## Finding a crystal with a given maximum zone-centre phonon frequency without LO shift among crystals of space group R-3m

Here the question is which of 13 crystals of space group R-3m reaches a maximum zone-centre phonon frequency without LO shift of 684.8 cm⁻¹, give or take 20.0 cm⁻¹. The maximum zone-centre phonon frequency without LO shift is computed for one candidate at a time, with PBEsol in VASP. For each candidate, the bulk modulus is available from earlier calculations:

| candidate | bulk modulus (GPa) |
|---|---|
| Ba2BrN | 43.5 |
| AlGaAu2O4 | 184.1 |
| AlPt | 191.5 |
| Ta2Al3Co | 184.4 |
| Ti2CO | 238.9 |
| CoPtO2 | 270.0 |
| Zr3Sn3N8 | 194.1 |
| NaScF4 | 66.5 |
| Cs2Pb2O3 | 22.2 |
| MgZnSe2 | 72.9 |
| ZrTaC2 | 289.1 |
| TlSbTe2 | 36.6 |
| CsYF4 | 54.0 |

For crystals of space group R-3m, earlier results suggest that the maximum zone-centre phonon frequency without LO shift is mostly higher where the bulk modulus is higher. We use this as a guide.

We start with TlSbTe2, which gives 134.1 cm⁻¹.

Since the result is below the target, the next candidate should have a higher bulk modulus. We choose ZrTaC2 (289.1 GPa), which gives 694.7 cm⁻¹.

The result is within the tolerance, so this is the crystal we were looking for.